We wish to identify which of 14 crystals of space group P-43m comes within 7.0 cm⁻¹ of a minimum optical phonon frequency of 43.8 cm⁻¹. Each candidate is calculated separately in UPET with PET-OMat-S. For each candidate, the bulk modulus is known from earlier calculations and is shown below.

| candidate | bulk modulus (GPa) |
|---|---|
| ZnCd3Se4 | 46.1 |
| Ti3NbC4 | 163.4 |
| B4PN3 | 281.0 |
| Mg3Ag2Se4 | 47.2 |
| Y3BePS4 | 71.0 |
| Ta3SiC4 | 198.6 |
| RbK3Na4Se4 | 19.5 |
| Si3Bi4 | 35.6 |
| Mg4TeSe3 | 41.6 |
| Mg3Ag2S4 | 50.3 |
| Zn3BeS4 | 74.1 |
| Mg3Ag2Te4 | 37.9 |
| TaSi3Ge4 | 68.2 |
| Mg3ZnSe4 | 47.1 |

For crystals of space group P-43m, earlier results suggest a simple rule: where the bulk modulus is higher, the minimum optical phonon frequency is mostly higher as well. We let this rule guide the search.

We begin with RbK3Na4Se4. Its minimum optical phonon frequency comes out as 24.5 cm⁻¹. The result falls short of the target. Following the rule of thumb, we move to a higher bulk modulus and calculate Si3Bi4, whose bulk modulus is 35.6 GPa. The result is 45.0 cm⁻¹. Since the value lies within the tolerance, this is the crystal we set out to find. In total the search required two runs.